This workflow looks for the pressure that brings the band gap of Si3N4 (I-43d) to 4.11 eV, with a tolerance of 0.01 eV. The calculations use PBE in Quantum ESPRESSO. Only the settings 0, 5, 10, 15 and 20 GPa can be computed.

The first run, at 0 GPa, gives 4.04 eV. Because the first run was made at an extreme setting and came out too low, every remaining choice lies on one side of it. The workflow therefore moves to 10 GPa, and this run returns 4.14 eV. A linear estimate from the last two results places the target near 7.0 GPa. The next run is therefore at 5 GPa, the closest setting available, and it gives 4.11 eV. This result is within the tolerance, so the search ends here.